This page records a search for the strain along [100] under uniaxial stress that brings the maximum zone-centre phonon frequency without LO shift of SiO2 (rutile) to 1170.83 cm⁻¹ (tolerance 0.80 cm⁻¹), using BKS in LAMMPS. The only settings available for runs are -0.75, 0, +0.75 and +1.5 %.

The first run, at 0 %, gives 1165.42 cm⁻¹.

Too low so far. With only one point the direction is unclear, so the second run is at +0.75 %, giving 1159.34 cm⁻¹.

Drawing a straight line through the last two results puts the target near −0.67 %. So next is −0.75 %, giving 1170.55 cm⁻¹.

The target of 1170.83 cm⁻¹ is met within the tolerance, and the search stops.

For reference, I have collected all of these runs below in the order I ran them.

| strain (%) | max. phonon at Γ, no LO shift (cm⁻¹) |
|---|---|
| 0 | 1165.42 |
| 0.75 | 1159.34 |
| −0.75 | 1170.55 |